Selecting one of the crystals of space group Cmc2_1 by band gap

This section records a search among 11 crystals of space group Cmc2_1 for one with a band gap of 1.194 eV, within 0.100 eV. Each candidate was calculated in turn with LDA in CP2K 2026.2.

Values of the volume per atom from earlier calculations are available for all candidates. They are listed here.

| candidate | volume per atom (Å³) |
|---|---|
| ZnCd2S3 | 22.331 |
| Na2GeO3 | 13.136 |
| YAl2N3 | 12.020 |
| Si3SnC2 | 13.619 |
| MgZn2O3 | 11.608 |
| Si2N2O | 11.617 |
| Cu2SiS3 | 16.655 |
| Si5Ge | 21.389 |
| Ga3AsN2 | 14.098 |
| MgZrTiO5 | 12.092 |
| GaInTe3 | 30.911 |

For crystals of space group Cmc2_1, earlier results indicate that a larger volume per atom mostly goes with a smaller value of band gap, and I chose the candidates with this in mind. I started with MgZrTiO5, which gives 3.344 eV. That is too high, so I turned next to a crystal with a larger volume per atom: Si5Ge, whose volume per atom is 21.389 Å³. It gives 0.374 eV. A straight line through the last two results puts the target at a volume per atom of about 18.822 Å³. Of the remaining candidates, Cu2SiS3 comes nearest, at 16.655 Å³. It gives 1.190 eV. This crystal is the one I was looking for.